This section searches for the pressure that brings the band gap of Ge5SnN8 (R-3m) to 1.814 eV, to within 0.010 eV, using LDA calculations in VASP. Calculations can be run only at the settings 0, 2, 4 and 8 GPa, so the answer has to be taken from among these values.

Starting at 4 GPa, the calculation gives 1.685 eV.

This lies below the target. To see which way the value moves, a second run is made at 8 GPa, which gives 1.813 eV. This is close enough to the target to fall within the tolerance, and the search finishes with two runs.